Using MACE 0.3.16 with MACE-MPA-0, a series of runs is made to locate the biaxial strain in the (001) plane at which the mean nearest-neighbour distance of TiVCo2Si2 (P2_1/m) matches 2.3733 Å to within 0.0010 Å. Runs may be carried out at -1, 0, +1 and +2 %, and at no other settings.

Starting at 0 % yields 2.3657 Å. It is known that stretching a crystal usually moves its atoms apart. With the present value too low, the search therefore moves to +1 %, which returns 2.3738 Å. This is within tolerance of the target, so the search ends here.